Using PET-MAD-S 1.6 in UPET, the density was calculated for one candidate at a time, to find which of 8 crystals of space group Im-3m reaches 1.9 g/cm³, within 0.4 g/cm³. The mean atomic mass of every candidate is already known and is listed below.

\begin{tabular}{lr}
\hline
candidate & mean atomic mass (u) \\
\hline
Cs3RbCl4 & 78 \\
Cs3RbF4 & 70 \\
Cs3RbI4 & 124 \\
Al7Pt3 & 77 \\
Cs3RbBr4 & 100 \\
V3W5 & 134 \\
Ta3W5 & 183 \\
LiMg7 & 22 \\
\hline
\end{tabular}

Earlier results for crystals of space group Im-3m show that those with a higher mean atomic mass mostly have a higher density. This guides the choice of the next candidate.

The first candidate is Cs3RbBr4, whose density comes out at 4.2 g/cm³.

That is too high, so a crystal with a lower mean atomic mass comes next: Cs3RbCl4, with a mean atomic mass of 78 u. It gives 3.8 g/cm³.

The result lies above the target. We therefore moved to a lower mean atomic mass and tried Cs3RbF4 (70 u), which gives 5.0 g/cm³.

Here Cs3RbF4 moved the result away from the target, against expectation from the rule of thumb. The mean atomic mass alone does not settle it, and we go on. Since the value is too high, the next candidate should have a lower mean atomic mass. That is LiMg7, at 22 u, and it yields 1.7 g/cm³.

This crystal meets the target of 1.9 g/cm³ and is the one we wanted. The search took four runs.